# Finding the biaxial strain in the (001) plane that gives Fe4AsP (P4mm) a desired maximum atomic spin moment

At which biaxial strain in the (001) plane does the maximum atomic spin moment of Fe4AsP (P4mm) come to 2.18 μB, within 0.02 μB? We settle this by calculations with PBEsol in SIESTA 5.4.2. Calculations are available only at the following settings: -2.4, -1.2, 0, +1.2 and +2.4 %.

Starting at 0 %, the result is 2.08 μB. The value is below the target, but a single run does not show the direction, so we try −2.4 % next and obtain 1.85 μB. A straight line through the last two runs reaches the target at about +1.0 %. The nearest available setting is +1.2 %, which gives 2.19 μB. This is close enough to 2.18 μB to end the search, which took three runs in total.